**The hunt for a set density among crystals of space group C2/m**

There are 12 crystals of space group C2/m to choose from, and the target is a density of 3.801 g/cm³, within 0.100 g/cm³. Each candidate gets its own r2SCAN+D3(BJ) calculation in the unnamed code. The mean atomic mass of every candidate is already known and is listed below.

<table>
<tr><th>candidate</th><th>mean atomic mass (u)</th></tr>
<tr><td>TiGeTe6</td><td>110.76</td></tr>
<tr><td>Ga2Se5</td><td>76.33</td></tr>
<tr><td>SiGe3O8</td><td>31.16</td></tr>
<tr><td>HfTaSi2O8</td><td>45.30</td></tr>
<tr><td>As2S3</td><td>49.20</td></tr>
<tr><td>Sb2Se3</td><td>96.09</td></tr>
<tr><td>MgAs2O6</td><td>30.02</td></tr>
<tr><td>MgZnH4O4</td><td>15.77</td></tr>
<tr><td>Sb2As2Te3Se2S</td><td>96.62</td></tr>
<tr><td>MgZnO2</td><td>30.42</td></tr>
<tr><td>Sc2O3</td><td>27.58</td></tr>
<tr><td>In2Bi2Sb2Te9</td><td>135.97</td></tr>
</table>

For crystals of space group C2/m, earlier calculations suggest that the density is mostly higher when the mean atomic mass is higher. The choice of candidates follows that trend. A calculation for MgAs2O6 opens the search and yields 4.137 g/cm³. Since the value is above the target, MgZnH4O4 follows, its mean atomic mass of 15.77 u being lower. It returns 3.332 g/cm³. A straight line through the last two results puts the target at a mean atomic mass of about 24.07 u. Of the candidates left, Sc2O3 comes nearest (27.58 u), and it gives 3.846 g/cm³. That matches the target of 3.801 g/cm³, so this crystal is the one sought.